Candidates among point defects in crystals that contain arsenic for a required change in volume per atom

Among 11 point defects in crystals that contain arsenic, the one with a change in volume per atom of 1.4 %, within 0.1 %, was sought. The change in volume per atom was calculated for one candidate at a time with PBEsol in VASP.

Values of the distance to the site's neighbours, obtained in earlier calculations, are available for all candidates and are listed below.

```json
[
  {"candidate": "Nb4AsP3", "crystal structure": "Pmm2", "defect": "6.25% Zr, −2% biaxial strain in the (001) plane", "mean distance to neighbours (Å)": 2.587},
  {"candidate": "Al2B3As5", "crystal structure": "R3m", "defect": "S-doped, cell of 30 atoms", "mean distance to neighbours (Å)": 2.351},
  {"candidate": "Ga4As2PN", "crystal structure": "I-4", "defect": "C-doped, cell of 32 atoms", "mean distance to neighbours (Å)": 1.986},
  {"candidate": "Al3AsP2", "crystal structure": "C222", "defect": "Ga-doped, cell of 24 atoms", "mean distance to neighbours (Å)": 2.391},
  {"candidate": "SrAgAs", "crystal structure": "P6_3/mmc", "defect": "Mg-doped, cell of 24 atoms", "mean distance to neighbours (Å)": 2.583},
  {"candidate": "GaAlAs2", "crystal structure": "Cm", "defect": "25% Se, −0.8% biaxial strain in the (100) plane", "mean distance to neighbours (Å)": 2.529},
  {"candidate": "Ga2CuAsS2", "crystal structure": "I-4m2", "defect": "In-doped, cell of 30 atoms", "mean distance to neighbours (Å)": 2.534},
  {"candidate": "AlInAs2", "crystal structure": "P-4m2", "defect": "Pb-doped, cell of 32 atoms", "mean distance to neighbours (Å)": 2.763},
  {"candidate": "GaIn2As3", "crystal structure": "I-4m2", "defect": "P-doped, cell of 30 atoms", "mean distance to neighbours (Å)": 2.483},
  {"candidate": "Ga2InAs3", "crystal structure": "Imm2", "defect": "Si-doped, cell of 30 atoms", "mean distance to neighbours (Å)": 2.433},
  {"candidate": "K3As", "crystal structure": "P6_3/mmc", "defect": "Ge-doped, cell of 24 atoms", "mean distance to neighbours (Å)": 3.645}
]
```

The selection was guided by earlier results for point defects in crystals that contain arsenic, in which a larger distance to the site's neighbours is mostly accompanied by a larger change in volume per atom. A value of 0.9 % was obtained for the first candidate, Nb4AsP3 with 6.25% Zr. As the value fell short of the target, Pb-doped AlInAs2, whose distance to the site's neighbours is larger at 2.763 Å, was calculated next and gave 1.4 %. This crystal is thus the one that was looked for, and no further candidates were calculated.